The aim is the biaxial strain in the (100) plane at which the band gap of HfPtS4 (P2/m) comes to 0.574 eV, within 0.010 eV. The runs use PBE+D3(BJ) in GPAW. No setting other than -0.75, 0, +0.75 and +1.5 % can be run.

The first run, at 0 %, gives 0.640 eV. One run cannot show the direction for a value above the target. A run at −0.75 % is added and gives 0.649 eV.

That moved away from the target, so the search turns to +0.75 % on the other side, which gives 0.603 eV. By a linear estimate the target lies at about +1.70 %. The run at +1.5 %, the nearest setting, gives 0.549 eV. The settings +0.75 % and +1.5 % are neighbours, and the target of 0.574 eV falls between their results. Neither is within tolerance. The best available is +1.5 %, with 0.549 eV. Interpolation between the two suggests about +1.15 %.

The runs, in the order performed, are as follows.

| strain (%) | band gap (eV) |
|---|---|
| 0 | 0.640 |
| −0.75 | 0.649 |
| 0.75 | 0.603 |
| 1.5 | 0.549 |